## Matching a wanted estimated Vickers hardness within crystals of two elements

Which of 10 crystals of two elements has an estimated Vickers hardness of 8.4 GPa, within 0.5 GPa? The estimated Vickers hardness is calculated with PBEsol in the unnamed code, one candidate at a time. Earlier calculations give the bulk modulus of each candidate. The table lists these values.

```
candidate,bulk modulus (GPa)
InSb (zinc blende),42.8
Ge11Sn (P3m1),64.1
AlAs (wurtzite),72.2
Si3N4 (I-43d),260.6
Si5Sn (P3m1),78.9
Sn3N4 (P31c),118.6
AlP (wurtzite),86.9
AlN (wurtzite),200.7
InN (wurtzite),135.7
GaN (zinc blende),188.2
```

Earlier work on crystals of two elements shows a trend. A higher bulk modulus mostly comes with a higher estimated Vickers hardness. The next candidate is chosen with this in mind. We start with Si3N4. The calculated estimated Vickers hardness is 22.0 GPa. This is too high. So a crystal with a lower bulk modulus is next: AlP, with a bulk modulus of 86.9 GPa. It gives 6.6 GPa. A linear estimate from the last two results points to a bulk modulus near 107.2 GPa. The closest remaining candidate is Sn3N4 (118.6 GPa). Its result is 6.6 GPa. This lies below the target. We therefore try InN, whose bulk modulus is higher, at 135.7 GPa. Its result is 8.1 GPa. This crystal meets the target of 8.4 GPa. No more candidates need testing.